## Finding the biaxial strain in the (100) plane that gives TaNbW2C4 (P2/m) the in-plane stress we want

I searched for the biaxial strain in the (100) plane at which the in-plane stress of TaNbW2C4 (P2/m) is −5.894 GPa, give or take 0.600 GPa, using r2SCAN in VASP. The setup allows runs at -1, -0.5, +0.5 and +1 %, but not at any other setting.

I started at +1 %, which gave 5.861 GPa. With the current value too high, and given that more stretching needs more tensile stress, the sensible next step was −0.5 %. It produced −3.051 GPa. Going by a straight line through the last two points, about −0.98 % should hit the target. The nearest setting, −1 %, gave −6.182 GPa. This lands close enough to the target of −5.894 GPa, and the search ended after three runs.

Below is a table of all the runs described above, in the order I made them.

| strain (%) | in-plane stress (GPa) |
|---|---|
| 1 | 5.861 |
| −0.5 | −3.051 |
| −1 | −6.182 |